The question for this entry: which of 11 crystals that contain hafnium has a minimum direct gap of 1.204 eV, within 0.100 eV? We calculate the minimum direct gap with PBEsol in GPAW, one candidate at a time. From earlier calculations we already know the formation energy of every candidate. Here they are:

```
candidate    structure  formation energy (eV/atom)
Zr2HfSiO8         C222                       -3.21
ZrHfTiPb3O9       P3m1                       -2.48
Hf3TiO8           Immm                       -3.38
HfSnPb2O6          R3m                       -2.03
BaHfAl2O6       P2_1/m                       -2.86
ZrHf2TiO8           P1                       -3.43
Hf5SiN8           R-3m                       -1.43
BaMgZrHfO6        Pmmm                       -2.99
Sr2HfTiO6         Amm2                       -3.29
Sr2HfSnS6        P-3m1                       -1.35
Hf3TiS8          I-42m                       -1.32
```

A useful guide for crystals that contain hafnium: in earlier results, a higher formation energy mostly came with a smaller minimum direct gap. We choose candidates with this in mind.

We start with ZrHfTiPb3O9, which gives 2.730 eV. Too high. The next candidate is Hf3TiS8, with a higher formation energy of -1.32 eV/atom, and it gives 0.623 eV. A straight line through the last two results puts the target at a formation energy of about -1.64 eV/atom. Of the candidates left, Hf5SiN8 comes nearest (-1.43 eV/atom), and it gives 1.156 eV. That meets the target of 1.204 eV within the tolerance, and the search stops here.